Using r2SCAN in GPAW, we search for the biaxial strain in the (0001) plane that gives Si (R-3) a strain normal to the plane of -0.74 %, within a tolerance of 0.10 %. Only the settings -2, -1, +1 and +2 % can actually be computed here.

Our first calculation is at +1 %, and it gives -0.53 %. So far the result is too high. We know that a crystal that is stretched in a plane usually gets thinner across it. That points us to +2 %, and this run gives -1.01 %. There is no setting that meets the target. It lies between the results for +1 % and +2 %, and neither is close enough. We keep +1 % as the closest, with -0.53 %, and note that a linear interpolation gives about +1.4 % for -0.74 %.